Here's the question. At what pressure does the mean nearest-neighbour distance of MnCuO2 (P-1) reach 1.835 Å, within 0.001 Å? We answer it with PBEsol calculations in VASP. The choices are 0, 2.5, 5 and 10 GPa. Those are the only settings we can run.

The first run is at 2.5 GPa, and it gives 1.839 Å. The last value was too high. We know pressure usually brings the atoms closer together. That tells us the side to search. 5 GPa is next, and it gives 1.835 Å. That is inside the tolerance. We end the search after two runs.